The question addressed by these PBE calculations in Quantum ESPRESSO is at which thickness of a film with (101) faces the work function of Zr2Al (I4/mcm) equals 3.647 eV, within a tolerance of 0.002 eV. Runs can be performed at 4.2, 8.5, 12.7 and 16.9 Å, and at no settings in between.

The search begins at 12.7 Å, with a result of 3.643 eV.

The first value lies below the target, but with only one point the direction is unclear. A second run at 4.2 Å gives 3.836 eV.

The runs at 4.2 Å and 12.7 Å lie on either side of the target, so 8.5 Å is calculated next. This gives 3.648 eV.

That value is close enough to the target of 3.647 eV, and no further runs are needed.